### Screening of crystals of space group P-1 for a prescribed mean nearest-neighbour distance

The mean nearest-neighbour distance is calculated with rev-vdW-DF2 in VASP 6.6.1 for one candidate at a time, until one of 13 crystals of space group P-1 gives 1.28 Å within 0.05 Å. For each candidate, the known mean atomic mass is given in the following table.

```json
[
  {"candidate": "NbS2Br2", "mean atomic mass (u)": 63},
  {"candidate": "SnPb5O8", "mean atomic mass (u)": 92},
  {"candidate": "CuPbH12N2O6", "mean atomic mass (u)": 18},
  {"candidate": "GePb5O8", "mean atomic mass (u)": 88},
  {"candidate": "Bi6Te3Se4S2", "mean atomic mass (u)": 134},
  {"candidate": "BiSbS4", "mean atomic mass (u)": 76},
  {"candidate": "Sn5PbO8", "mean atomic mass (u)": 66},
  {"candidate": "Sn3SeO6", "mean atomic mass (u)": 53},
  {"candidate": "CrSb2F12", "mean atomic mass (u)": 35},
  {"candidate": "Hg4Se3S", "mean atomic mass (u)": 134},
  {"candidate": "PbC2O4", "mean atomic mass (u)": 42},
  {"candidate": "SiPb5O8", "mean atomic mass (u)": 85},
  {"candidate": "In2Ge4O11", "mean atomic mass (u)": 41}
]
```

The choice is guided by a trend seen in earlier results for crystals of space group P-1: the mean atomic mass and the mean nearest-neighbour distance mostly rise together.

BiSbS4 is calculated first, giving 2.42 Å. This is too high, so a crystal with a lower mean atomic mass is taken next: CuPbH12N2O6, with 18 u. It gives 1.11 Å. The linear estimate based on the last two results is a mean atomic mass of 26 u. CrSb2F12, with 35 u, is the closest candidate left, and 1.94 Å is obtained. No crystal meeting the target of 1.28 Å was found. The results and the search rule place the required mean atomic mass in the interval from 18 u to 35 u, and this interval is not reached by any candidate not yet computed. The result closest to it was that of CuPbH12N2O6, with 1.11 Å.